We want to find the biaxial strain in the (100) plane at which BaCl2 (Pnma) has a band gap of 4.721 eV, give or take 0.010 eV. To find it, we run PBEsol in VASP. The set of possible runs is limited to -2.25, -1.5, -0.75 and 0 %.

Starting at 0 %, the result is 4.883 eV.

So the opening run was at the edge of the range, and it gave too high a value. There is no room to go further out, which means every remaining candidate is on one side. We take -1.5 % next and get 4.763 eV.

A linear estimate from the last two points puts the target near -2.02 %. So we go to -2.25 %, the closest available setting, and get 4.697 eV.

The search ends without a match. Settings -2.25 % and -1.5 % are neighbours, and the target of 4.721 eV lies between their results, but neither result is within the tolerance. The closer of the two is -2.25 %, at 4.697 eV. Drawing a straight line between the two results, the target would be reached at about -1.98 %.